### Crystals that contain platinum screened for bulk modulus

We calculate the bulk modulus of 15 crystals that contain platinum one after the other with PBEsol in VASP, until a value lies within 7.0 GPa of 137.6 GPa. The candidates and their formation energies, as obtained in earlier calculations, are as follows.

```json
[
  {"candidate": "DyPtBi", "structure": "half-Heusler", "formation energy (eV/atom)": -0.97},
  {"candidate": "NbPtSi", "structure": "half-Heusler", "formation energy (eV/atom)": -0.42},
  {"candidate": "Zn3Pt", "structure": "P-6m2", "formation energy (eV/atom)": -0.20},
  {"candidate": "NiPt3", "structure": "Cu3Au type", "formation energy (eV/atom)": -0.06},
  {"candidate": "LaPtSb", "structure": "half-Heusler", "formation energy (eV/atom)": -1.15},
  {"candidate": "Mg3PtTe2Se2", "structure": "Pmmm", "formation energy (eV/atom)": -0.65},
  {"candidate": "LiMg2Pt", "structure": "Heusler", "formation energy (eV/atom)": -0.60},
  {"candidate": "PdPt", "structure": "P4/mmm", "formation energy (eV/atom)": -0.03},
  {"candidate": "InCuPt", "structure": "half-Heusler", "formation energy (eV/atom)": -0.09},
  {"candidate": "Pt4Se3S", "structure": "Pm-3m", "formation energy (eV/atom)": -0.02},
  {"candidate": "Ti4Ni3PtGe4", "structure": "P-43m", "formation energy (eV/atom)": -0.76},
  {"candidate": "SrPt2O6", "structure": "P-31m", "formation energy (eV/atom)": -1.12},
  {"candidate": "ZrPtGe2", "structure": "P4/nmm", "formation energy (eV/atom)": -0.71},
  {"candidate": "NiPt5Si3", "structure": "Amm2", "formation energy (eV/atom)": -0.65},
  {"candidate": "Cs2PtI6", "structure": "Fm-3m", "formation energy (eV/atom)": -1.04}
]
```

The search draws on a trend seen earlier for crystals that contain platinum: a higher formation energy mostly comes with a higher bulk modulus.

We start with LaPtSb: 96.8 GPa. The result falls short of the target. Moving to a higher formation energy, we take DyPtBi (−0.97 eV/atom), which gives 89.5 GPa. Contrary to the rule of thumb, DyPtBi lies further from the target than the previous candidate. The formation energy evidently does not decide the outcome alone, and the search goes on. Since the value is below the target, the next candidate has a higher formation energy: ZrPtGe2 at −0.71 eV/atom, giving 143.8 GPa. The search therefore ends: this is the crystal sought.